Among 11 crystals that contain indium, we are looking for one with a density of 4.1 g/cm³, within 0.1 g/cm³. We compute the density for one crystal after another, using r2SCAN+rVV10+SOC in the unnamed code.

Here is the mean atomic mass of each candidate, known before the search starts.

```
candidate	mean atomic mass (u)
Ga3InS4 (P3m1)	56.5
GaInSb2 (P-4m2)	107.0
GaInAs2 (P-4m2)	83.6
InSe (P6_3/mmc)	96.9
GaInP2 (P-4m2)	61.6
InS (P6_3/mmc)	73.4
InAg2Au (P4/mmm)	131.9
InTe (P6_3/mmc)	121.2
Ga3InTe4 (P3m1)	104.3
YSc2In2N5 (Imm2)	47.8
Ga3InSe4 (P3m1)	80.0
```

For crystals that contain indium, earlier results suggest that a higher mean atomic mass mostly goes with a higher density. That tells us which candidate to try. We start with InS, and its density comes out as 4.6 g/cm³. Too high. GaInP2, whose mean atomic mass is 61.6 u, is lower in mean atomic mass and gives 4.5 g/cm³. The result exceeds the target. The next choice, Ga3InS4, has a lower mean atomic mass of 56.5 u and gives 4.1 g/cm³. That settles it: this is the crystal we were looking for, found after three runs.